The thickness of a hydrogen-capped film with (110) faces is sought at which the ionisation energy of SiC (zinc blende) comes to 5.29 eV, to within 0.01 eV. Runs use SCAN with VASP 6.6.1. Before these calculations, all structures had been relaxed with r2SCAN. The entries for this crystal cover 4.6, 6.2, 7.7 and 9.2 Å and no other settings.

A first calculation at 4.6 Å yields 5.43 eV.

Because the first run, at the end of the range, gave too high a value, all remaining candidates lie on one side. The next is 7.7 Å, with a result of 5.29 eV.

With this run the target of 5.29 eV is reached within the tolerance, after two runs in all.